How the strain along [0001] under uniaxial stress sets the volume per atom of TaSiC2 (P3m1)

Using VASP 6.6.1 with PBEsol, we search for the strain along [0001] under uniaxial stress at which the volume per atom of TaSiC2 (P3m1) equals 12.135 Å³ to within 0.010 Å³. Calculations can be run only at the settings -3.6, -2.4, -1.2 and 0 %.

Our starting point is 0 %. There the result is 12.170 Å³. The result is too high. Physics helps with the next choice here: stretching a crystal usually gives it more volume. Following this, we move to -1.2 %, which gives 12.105 Å³. At this point the search stops. The results for -1.2 % and 0 %, two adjacent settings, enclose the target of 12.135 Å³, but neither is within the tolerance, and no setting lies between them. Of the two, -1.2 % comes closest with 12.105 Å³. Interpolating linearly, one would expect the target near -0.6 %.